In this section I try to find which of 11 crystals of space group Amm2 has a minimum direct gap of 2.231 eV to within 0.090 eV, calculating the minimum direct gap of one candidate after another with PBE in PySCF. For the structures, I used geometries that had been relaxed earlier with PBEsol. Since the mean atomic mass is already available for every candidate, it is given in the following table.

| candidate | mean atomic mass (u) |
|---|---|
| CsPbBr3 | 116.0 |
| ZrTiPb2O6 | 64.9 |
| SrHf2PbS6 | 84.4 |
| Ba2HfTiO6 | 59.7 |
| SrHf2PbO6 | 74.8 |
| Ba2ZrTiO6 | 51.0 |
| Ba2TiSnO6 | 53.7 |
| Ca2ZrTiO6 | 31.5 |
| LiNbO3 | 29.6 |
| NaNbO3 | 32.8 |
| SrHf2PbSe6 | 112.6 |

Previous results for crystals of space group Amm2 reveal a tendency for a higher mean atomic mass to accompany a smaller minimum direct gap, and the candidates were chosen with this in mind.

I started with NaNbO3, and its minimum direct gap comes out as 2.960 eV.

Because the last result is too high, Ba2TiSnO6 was taken next, as its mean atomic mass of 53.7 u is higher, and the calculation gives 2.529 eV.

A straight line through the last two results puts the target at a mean atomic mass of about 68.2 u. Of the remaining candidates, ZrTiPb2O6 comes closest with 64.9 u, and it gives 2.247 eV.

This meets the target of 2.231 eV within the tolerance, so the search ends with this crystal after three runs.